Problem: at which share of Ir replaced by Co does the lattice parameter c of IrSi (Pnma) reach 6.2494 Å, within 0.0020 Å? I answer this with LDA calculations in SIESTA 5.4.2. Runs are only possible at 0, 25, 50 and 100 %.

I start at 50 %, which gives 6.1474 Å. Too low. I need a second run to see which way to move, and at 100 % I obtain 5.8942 Å. A straight line through the last two runs reaches the target at about 30 %. The nearest available setting is 25 %, which gives 6.2431 Å. Still not far enough. I move on to 0 % and obtain 6.2491 Å. This satisfies the tolerance, so no further run is needed.